**Searching crystals with the antifluorite structure for a set shear modulus**

The task was to find, among 12 crystals with the antifluorite structure, one whose shear modulus was 231 GPa within 2 GPa. Candidates were calculated one at a time with PBE in VASP 6.6.1. Earlier calculations had given the mean nearest-neighbour distance for every candidate, as listed below.

```
candidate,mean nearest-neighbour distance (Å)
Ca2Si,3.1046
Be2C,1.8755
Hf2Co,2.6718
K2Se,3.3567
Mg2Pb,2.9943
Ta2Si,2.6181
Cs2S,3.5630
Ru2P,2.4005
Al2Pt,2.5739
Mg2Si,2.7539
Nb2Si,2.6217
Mg2Pt,2.7187
```

The choice was guided by earlier results for crystals with the antifluorite structure: a larger mean nearest-neighbour distance mostly went with a lower shear modulus. The shear modulus of Mg2Pt, the first candidate, was 26 GPa. The result was below the target, so Be2C came next, at a smaller mean nearest-neighbour distance of 1.8755 Å. It gave 230 GPa. It met the target of 231 GPa, so no further crystals were examined.